## A wanted maximum lasting d-shell moment for MnSi (P2_13) by adjusting the share of Si replaced by Ge

The question is which share of Si replaced by Ge gives MnSi (P2_13) a maximum lasting d-shell moment of 0.926 μB, with a tolerance of 0.030 μB. PBEsol+DMFT calculations in w2dynamics 1.1.5 on the bands of Quantum ESPRESSO 7.5 settle it. Geometries come from a prior relaxation with PBEsol. The calculations assume a paramagnet at 600 K. Runs are restricted to 0, 25, 50, 75 and 100 %, and the search is confined to these settings.

Starting at 0 %, the result is 0.634 μB. The first run used the setting at one end of the range, and its result was too low. Only settings on one side remain, so the next run used 50 %, which gave 0.860 μB. By a straight line through the last two runs, the target lies at about 65 %. Taking the nearest setting, 75 %, the result is 0.945 μB. This is within the tolerance. The search is complete after three runs.

All runs are collected in the following table in the order they were carried out.

| share replaced (%) | max. lasting moment of a d shell (μB) |
|---|---|
| 0 | 0.634 |
| 50 | 0.860 |
| 75 | 0.945 |